Among 11 crystals of space group F-43m, one with a mean nearest-neighbour distance of 2.4422 Å ± 0.0200 Å is sought. Each candidate is calculated in turn, using PET-OMat-S in UPET.

Candidates and their known mean atomic mass:

| candidate | mean atomic mass (u) |
|---|---|
| AlNiCu2 | 53.19 |
| GaCo4AuS8 | 54.21 |
| FeCoCuPb | 96.38 |
| Mn2NiSi | 49.16 |
| ScHfIr4 | 165.39 |
| SrZrVPbO6 | 53.30 |
| FeCuIr4Se8 | 108.57 |
| In2AuBi | 158.90 |
| ScAlCdCu | 61.97 |
| Mn2CoSi | 49.22 |
| InNiCu2 | 75.15 |

Earlier results for crystals of space group F-43m show that those with a higher mean atomic mass mostly have a larger mean nearest-neighbour distance. This guides the choice of candidates.

The first candidate is InNiCu2, with a mean nearest-neighbour distance of 2.6155 Å. Too high. Next is Mn2CoSi, with the lower mean atomic mass of 49.22 u, giving 2.4375 Å. With a target of 2.4422 Å, this crystal meets the criterion, and no further crystals are needed.